### Dependence of the lattice parameter c of ReMoSe4 (P-6m2) on pressure

Calculations with PBE+D3(BJ) in VASP were used to establish at which pressure the lattice parameter c of ReMoSe4 (P-6m2) comes to 12.53 Å, with a tolerance of 0.01 Å. No settings other than 0, 1, 2 and 3 GPa are accessible in the calculations.

The first setting tested was 0 GPa, giving 12.64 Å. It is known that pressure usually shortens the lattice parameters. Because the current value is too high, 1 GPa was chosen next, and it yielded 12.53 Å. The target of 12.53 Å is thereby met within the tolerance, and the search was stopped.